The question here is at which biaxial strain in the (010) plane the mean nearest-neighbour distance of Mg3ZnS4 (C2/m) reaches 2.563 Å, within 0.002 Å, and we answer it with PBEsol calculations in VASP 6.6.1. Only the settings -2.4, -1.2, 0, +1.2 and +2.4 % are available for runs, so the search is limited to these.

The first run, at +1.2 %, gives 2.559 Å. Our current value is too low. Physics points the way here: stretching a crystal usually moves its atoms apart. Following that, we moved to +2.4 % and obtained 2.564 Å. This lies within the tolerance of the target, so the search ends here, after two runs.